This search covers 12 crystals of space group R3. The target is a band gap of 3.36 eV, within 0.10 eV. We run LDA in Quantum ESPRESSO 7.5 for one candidate at a time.

The table below lists the known mean atomic mass of each candidate.

| candidate | mean atomic mass (u) |
|---|---|
| AlGa2InO6 | 37.72 |
| Li2NbBiO6 | 41.18 |
| AlGa2InSe6 | 75.51 |
| AlGa2InS6 | 47.36 |
| AlB5N6 | 13.76 |
| SrSc2TiO6 | 32.14 |
| NaLiTaVO6 | 35.78 |
| KLiTaNbO6 | 41.59 |
| Al2GaInSe6 | 71.23 |
| Sc2TiGeO6 | 30.64 |
| CsHgAs3O6 | 59.48 |
| YAl5N6 | 25.65 |

Earlier results for crystals of space group R3 show a pattern. Those with a higher mean atomic mass mostly have a smaller band gap. This guides our choice.

We start with AlB5N6. Its band gap comes out as 4.96 eV. Too high. We move to a higher mean atomic mass and choose NaLiTaVO6, whose mean atomic mass is 35.78 u. The result is 2.20 eV. A straight line through the last two results puts the target at a mean atomic mass of about 26.53 u. Of the crystals left, YAl5N6 comes nearest, with 25.65 u. It gives 3.34 eV. This is the crystal we were looking for.